The aim is to find the shear strain between [1-100] and [11-20] that gives Si (P6_3/mmc) a mean nearest-neighbour distance of 2.3753 Å, within 0.0004 Å. This is worked out with a series of calculations using RPBE in VASP. Results can be obtained for 0, +0.75, +1.5 and +2.25 % and nothing in between.

To begin with, a run at +2.25 % gives 2.3663 Å. The opening run sat at one end of the range of settings, and its value was too low. With only one direction left to explore, we move to +0.75 %, which produces 2.3722 Å. Drawing a straight line through the last two results puts the target near -0.04 %. We take 0 %, the closest setting on offer, and get 2.3752 Å. With this result inside the tolerance, the search is complete after three runs.